Dependence of the band gap of Sn3SeS2 (C2/m) on the strain along [001] under uniaxial stress and choice of a working point

The question here is which strain along [001] under uniaxial stress gives Sn3SeS2 (C2/m) a band gap of 0.571 eV, to within 0.008 eV. Calculations with HSE06@PBE, run in GPAW, are used to answer it. The structures used here had been relaxed beforehand with a different method, rev-vdW-DF2. Within this protocol, a run can be made at each of -2, -1, 0, +1 and +2 %, and at no setting outside this list.

At 0 %, the starting point, the calculation gives 0.532 eV. This is too low. One run does not show which way to move, so a second run is made at +1 %. It gives 0.572 eV. This value satisfies the tolerance, so the protocol stops at this point.